### Screening crystals that contain aluminium for a target volume per atom

Among 15 crystals that contain aluminium, we searched for one with a volume per atom of 21.3 Å³, within 0.8 Å³, calculating one candidate at a time with UPET 0.3.1 at the PET-OMAD-S level. The following table lists the mean atomic mass, already known, for each of the candidates.

```
candidate    structure  mean atomic mass (u)
AlCuAg            C2/m                  66.1
Al8Sn3C3          C2/m                  43.4
AlIn4SbAs3P         P1                  86.4
AlGa         CsCl type                  48.4
Al3In3P2N4        P3m1                  45.3
Y6ScAlN8          C2/m                  44.8
AlIn4As5         I-4m2                  86.1
AlGaInSb3           Cm                  96.1
KAlTeS            Pmm2                  56.4
SrAl2Ga2          Imm2                  56.2
AlIn6As2P5        I4mm                  72.9
AlGa              Pnma                  48.4
LuScAl2O6         Pmma                  37.0
CaAl2SiPb         P3m1                  65.9
Al4Bi2O9          Pbam                  44.7
```

In earlier results for crystals that contain aluminium, crystals with a higher mean atomic mass mostly had a larger volume per atom as well, which guides the selection here.

Calculated first, AlCuAg has a volume per atom of 14.3 Å³. As the result is too low, AlIn4As5 was taken next because of its higher mean atomic mass, 86.1 u, and it gives 27.1 Å³. On a linear estimate, the target should be met at a mean atomic mass near 77.0 u. AlIn6As2P5, with a mean atomic mass of 72.9 u, is the nearest of the remaining crystals and gives 20.8 Å³. Since this lies within the tolerance, this crystal is the one that was looked for, and three runs were needed in all.